Among 10 crystals that contain aluminium, one with a band gap of 1.5 eV, within 0.1 eV, is sought. Candidates are calculated one at a time with r2SCAN+D3(BJ) in the unnamed plane-wave code.

Earlier calculations give the mean nearest-neighbour distance of each candidate:

| candidate | mean nearest-neighbour distance (Å) |
|---|---|
| AlGa2In3As6 (C2) | 2.503 |
| AlGa2In3P6 (P31m) | 2.404 |
| AlHO2 (Cmc2_1) | 1.433 |
| AlGaInAs3 (Imm2) | 2.481 |
| ScAlGa4N6 (Cm) | 1.932 |
| Al2GaInN4 (I-4) | 1.927 |
| AlGa4P5 (Imm2) | 2.351 |
| AlGaIn4P6 (Cm) | 2.458 |
| AlB5PN5 (P3m1) | 1.622 |
| TaAlO4 (P-4m2) | 1.898 |

Earlier results for crystals that contain aluminium show that those with a larger mean nearest-neighbour distance mostly have lower values of band gap. This guides the choice.

Calculated first, TaAlO4 gives 3.5 eV. This is above the target. A candidate with a larger mean nearest-neighbour distance should help, and AlGa2In3P6 has one, at 2.404 Å. Its result is 1.5 eV. That meets the target of 1.5 eV, and the search stops after two runs.